This example asks at which pressure the lattice parameter a of Pr3BePSe4 (P-43m) equals 6.256 Å, to within 0.005 Å. We answer it by calculations in MACE with MACE-MPA-0. Calculations are available only at the following settings: 0, 1, 2 and 3 GPa.

A first run at 0 GPa yields 6.320 Å. The value so far is too high. Since pressure usually shortens the lattice parameters, the next setting should lie on the side this indicates, so we try 2 GPa. It gives 6.254 Å. This lies close enough to the target, and we stop here. If we interpolate between the runs, exactly 6.256 Å corresponds to about 1.94 GPa.